Which of 13 crystals of space group R3m has an elastic constant C33 of 275 GPa within 10 GPa? Elastic constant C33 is calculated one candidate at a time with MACE-MPA-0 in MACE 0.3.16. Earlier calculations give the mean nearest-neighbour distance of each candidate:

| candidate | mean nearest-neighbour distance (Å) |
|---|---|
| ZnSnAsP | 2.4914 |
| TaNb2Co8Mo | 2.4818 |
| CdSnTeSe | 2.9882 |
| MnCrTe2 | 2.7395 |
| Ti2NbVN4 | 2.1057 |
| AlInCdO4 | 2.0172 |
| Al6InSb5P2 | 2.5738 |
| Zr2AuRhSn2 | 2.7342 |
| Pt4TeS7 | 2.4157 |
| Sc3In2N5 | 2.1353 |
| Si4Ge7Sn3 | 2.4742 |
| NiCuAgSn | 2.6155 |
| LiAgO | 2.1253 |

Among crystals of space group R3m, those with a larger mean nearest-neighbour distance have mostly had a lower elastic constant C33 in earlier results, which guides the search.

The first candidate, LiAgO, gives 99 GPa.

Below the target, so a smaller mean nearest-neighbour distance is tried next. AlInCdO4, at 2.0172 Å, gives 273 GPa.

AlInCdO4 meets the target with 273 GPa, after two runs.